## Search over strain along [010] under uniaxial stress for the mean nearest-neighbour distance of GaIn3Te4 (Pmmm)

GaIn3Te4 (Pmmm), mean nearest-neighbour distance. Want 2.968 Å, within 0.003 Å. Will scan strain along [010] under uniaxial stress. PBEsol calculations in VASP. The available settings are -2.4, -1.6, -0.8 and 0 %. Nothing in between can be run.

At 0 % the value is 3.021 Å. So far the value is too high. We know that stretching a crystal usually moves its atoms apart. That points to -0.8 %, which gives 3.015 Å.

Good direction. Not enough. Tried -1.6 %: 2.994 Å. From a straight line through the last two results: about -2.59 %. Nearest setting, -2.4 %, gives 2.969 Å. This is within the tolerance of the target. The search ends.

The runs above, listed in order:

| strain (%) | mean nearest-neighbour distance (Å) |
|---|---|
| 0 | 3.021 |
| -0.8 | 3.015 |
| -1.6 | 2.994 |
| -2.4 | 2.969 |